### Candidate search by ionisation energy across films that contain indium

Question: which of 12 films that contain indium has an ionisation energy of 6.00 eV, within 0.06 eV? The ionisation energy is calculated for one candidate at a time with PBE+D3(BJ) in VASP. Prior to the calculations, each structure was relaxed with PBEsol. Known values of the band gap, from earlier calculations, are as follows.

```
candidate,crystal structure,film,band gap (eV)
In5Sb2As3(110),–,"11 Å, Sb at the surface",0.4
Ga2InSb2As(11-20),P3m1,4.3 Å,1.1
AlInAsP(11-20),P3m1,8.2 Å,1.7
Ga3InP4(010),Cm,9.8 Å,1.0
In4SbPN2(100),–,"8 Å, Sb at the surface",1.0
InP(110),zinc blende,12.5 Å,1.1
AlIn2As3(100),Imm2,4.2 Å,1.6
Al3GaInAs5(100),Imm2,8.1 Å,0.9
AlInO3(100),C2/m,18.9 Å,2.6
InAgSe2(100),P4/nmm,7.9 Å,0.2
AlIn2Sb2P(010),Cm,4.4 Å,1.5
AlGaInN3(010),Cm,9.7 Å,1.2
```

For films that contain indium, earlier results link a larger band gap to a higher ionisation energy in most cases. The choice of candidates follows that trend. Run 1: InP(110), with 5.18 eV. That is too low, so a crystal with a larger band gap is next: AlInAsP(11-20), with a band gap of 1.7 eV. It gives 5.45 eV. Next, AlInO3(100), picked for its larger band gap of 2.6 eV because the last value was too low. It returns 6.61 eV. After three runs, the search ends without a candidate. The guiding rule and the data collected place the required band gap between 1.7 eV and 2.6 eV, and no remaining untried candidate lies there. Closest result: AlInAsP(11-20), with 5.45 eV.